**Search for the share of Si replaced by Ge that gives Si5SnN8 (Pm) a target longitudinal speed of sound**

At which share of Si replaced by Ge does Si5SnN8 (Pm) have a longitudinal speed of sound of 6.26 km/s? A deviation of up to 0.05 km/s is accepted. The search uses PET-OMAD-S+D3(BJ) calculations run in UPET. No runs can be made at settings other than 40, 60, 80 and 100 %.

The first run is made at 60 %. It gives 7.08 km/s.

The result lies above the target. The direction of change is not yet known. A second run follows at 40 %. It gives 7.25 km/s.

The direction was wrong. A run at 80 % follows on the other side and gives 6.70 km/s.

The result moved toward the target but did not reach it. So the search continues to 100 %. It gives 6.26 km/s.

The tolerance is met. The search concludes with four runs in total.